**Selecting from crystals of space group Cmmm by band gap**

Using VASP with revTPSS, candidates from 13 crystals of space group Cmmm are calculated one by one until one has a band gap of 1.92 eV within 0.10 eV. Listed below is the volume per atom for each candidate, taken from earlier calculations.

```
candidate  volume per atom (Å³)
HfSiO4                   10.212
TaW4Mo3                  15.762
Ti3TaW4                  15.947
AlW                      15.126
SiGeO4                    8.782
ZrSiO4                   10.428
MgZnO2                   12.537
ZrHfO4                   12.761
HfSiSn2O8                11.250
YAl2InN4                 11.467
Sc4AlGaN6                10.791
WMo                      15.677
HfTiO4                   11.580
```

The choice is guided by earlier results for crystals of space group Cmmm: where the volume per atom is larger, the band gap is mostly smaller.

First up: AlW, with a band gap of 0.00 eV. With the value too low, YAl2InN4 is tried next for its smaller volume per atom of 11.467 Å³. Result: 0.92 eV. Below target, so the search moves to a smaller volume per atom: HfSiO4 at 10.212 Å³ gives 1.89 eV. The search ends here, after three runs: this crystal meets the target, 1.92 eV.